Finding the biaxial strain in the (0001) plane at which NbMoN2 (P6_3/mmc) reaches a set volume per atom

The task is to find the biaxial strain in the (0001) plane at which NbMoN2 (P6_3/mmc) has a volume per atom of 10.439 Å³, within 0.050 Å³. The runs use PBE in Quantum ESPRESSO 7.5. Results can be obtained for -3, -1.5, 0, +1.5 and +3 %, and for no other settings.

A first calculation at -3 % yields 9.976 Å³.
Here the value is too low. It is known that stretching a crystal usually gives it more volume, so 0 % is chosen next. The run gives 10.449 Å³.
This is within the tolerance, so the search ends here.
Between the runs, an interpolation gives about -0.06 % for exactly 10.439 Å³.